For Al2TeC (R3m), the aim is to find the strain along [1-100] under uniaxial stress at which the volume per atom becomes 18.98 Å³, within 0.02 Å³. This was done with PBEsol, using VASP 6.6.1. I should say that runs are possible at -3, -2, -1 and 0 % and at nothing in between.

I started at −2 %, which gave 18.74 Å³. The value so far is too low. Since stretching a crystal usually gives it more volume, the next setting belongs on the side that corrects this, so I tried −1 %, which gives 18.86 Å³. The linear estimate from the two latest runs is about 0.0 %. At 0 %, the nearest setting available, the result was 18.97 Å³. This result is close enough to 18.98 Å³, so no further runs are needed. The search took three runs in total.